# Searching among crystals of four elements for a given minimum optical phonon frequency

The goal is a crystal with a minimum optical phonon frequency of 56 cm⁻¹, within 2 cm⁻¹, from among 11 crystals of four elements. Each candidate is computed separately using PET-OMAD-S+D3(BJ) in UPET.

Earlier calculations provide the following bulk modulus for the candidates.

```
candidate           bulk modulus (GPa)
Sc2AlIn2N5 (R3m)                   213
Sc2GaIn2N5 (R3m)                   203
ScAl4GaN6 (Cm)                     189
InCuW2O8 (P2)                      149
AlIn2SbAs2 (Imm2)                   57
Al4B3As6N (R3m)                     96
NaVSeS (P-6m2)                      80
Zn5CdTe3Se3 (P3m1)                  57
NaInCd2Se4 (I-42m)                  45
AlGa7As5P3 (Cm)                     75
Al5GaAs2P4 (Cm)                     82
```

For crystals of four elements, earlier results indicate that the minimum optical phonon frequency is mostly higher where the bulk modulus is higher. This serves as a guide.

The first candidate is InCuW2O8. Its minimum optical phonon frequency comes out as 86 cm⁻¹. The value lies above the target. Next comes Al5GaAs2P4, which has a lower bulk modulus, namely 82 GPa, and gives 63 cm⁻¹. This is too high, so a crystal with a lower bulk modulus is next: AlGa7As5P3, with 75 GPa. It gives 55 cm⁻¹. This is the crystal sought. The search ends after three runs.